## Selecting among crystals of space group Cm by density

Among 15 crystals of space group Cm, we seek one whose density is 9.104 g/cm³ within 0.200 g/cm³, calculating candidates one by one with PET-OMat-S in UPET.

The table gives the known mean atomic mass of every candidate.

```
candidate    mean atomic mass (u)
Li4SiGeS6                      27
ZnCdSe2                        84
SiGeN2O                        29
Mg4Te2SeS                      58
Si4GeSnPbC5                    48
Ge2Bi2S5                       80
ZnIn2TeSe3                     94
Al2CuAg                        56
ScAlN2                         25
Al4GaBN6                       23
Al2GaIn3N6                     46
Mg5Se2S3                       38
CaGaTlN2                       68
Al2GaInO6                      33
HfTi3ZnAu                      97
```

For crystals of space group Cm, earlier results link a higher mean atomic mass with a higher density in most cases, which indicates where to look next.

Mg5Se2S3 comes first and gives 2.539 g/cm³. The next candidate, HfTi3ZnAu, has a higher mean atomic mass of 97 u, chosen because the last result was too low. Its result is 9.128 g/cm³. This crystal is the one sought, which ends the search after two runs.